**Which of the crystals that contain tin has the minimum direct gap we want**

To find, among 13 crystals that contain tin, the one with a minimum direct gap of 1.0 eV, within 0.1 eV, I calculated the candidates one by one using LDA in GPAW 26.7.0.

From earlier calculations, the volume per atom of each candidate is already known, as the table below shows.

```
candidate                  volume per atom (Å³)
Si3Ge4Sn (P-43m)                         22.447
Si3SnO8 (Cmmm)                            8.697
SnO2 (CdI2 type)                         12.943
TiSnO3 (Amm2)                            12.005
K2SnCl6 (Fm-3m)                          24.753
SnF2 (fluorite)                          15.507
BeSnP2 (I-42d)                           19.072
Hf4TiSi2SnO16 (P-4m2)                    11.377
ZrSnO4 (Cmmm)                            12.068
K2WSnF12 (Cmmm)                          15.503
TiSnO4 (Cmmm)                            10.938
HfSiGeSnO8 (P-1)                         10.210
CsSnF3 (cubic perovskite)                19.735
```

Earlier results for crystals that contain tin show that those with a larger volume per atom mostly have a smaller minimum direct gap, and I used this to guide the choice.

I started with K2WSnF12, whose minimum direct gap came out at 2.3 eV. This was too high, which called for a larger volume per atom. I chose Si3Ge4Sn at 22.447 Å³, and the result was 0.2 eV. The last two results, joined by a straight line, point to a volume per atom of about 19.802 Å³. Among the remaining crystals CsSnF3 is closest, with 19.735 Å³, and it gave 1.0 eV. This is therefore the crystal the search was meant to find, reached after three runs.